# Worked exercise: searching crystals of space group R-3c for a given elastic constant C33

The task is to find, among 12 crystals of space group R-3c, one whose elastic constant C33 is 251.87 GPa to within 10.00 GPa. Each candidate is calculated in turn with PET-MAD-S 1.6 in UPET 0.3.1.

The table below lists the mean nearest-neighbour distance for each candidate, taken from earlier calculations.

\begin{tabular}{lr}
\hline
candidate & mean nearest-neighbour distance (Å) \\
\hline
Al2Se3 & 2.53 \\
ScBS3 & 1.98 \\
Ga2O3 & 1.93 \\
SeO3 & 1.81 \\
SO3 & 1.67 \\
Sr3Mo2O9 & 2.04 \\
Al2O3 & 1.86 \\
Al2S3 & 2.38 \\
VAl5 & 2.70 \\
Sc2O3 & 2.06 \\
MgSiO3 & 1.68 \\
TeO3 & 1.93 \\
\hline
\end{tabular}

Earlier calculations on crystals of space group R-3c show that the elastic constant C33 mostly decreases as the mean nearest-neighbour distance increases. This rule, which we apply only to crystals of space group R-3c, guides the choice.

A calculation for Al2Se3 comes first and yields 146.28 GPa. The result is below the target. The next candidate should have a smaller mean nearest-neighbour distance, so we take Al2S3 (2.38 Å) and obtain 190.99 GPa. The linear estimate from the last two results is a mean nearest-neighbour distance of about 2.18 Å. We take Sc2O3, whose mean nearest-neighbour distance of 2.06 Å is nearest, and obtain 260.44 GPa. The answer is Sc2O3, at 260.44 GPa, found after three runs.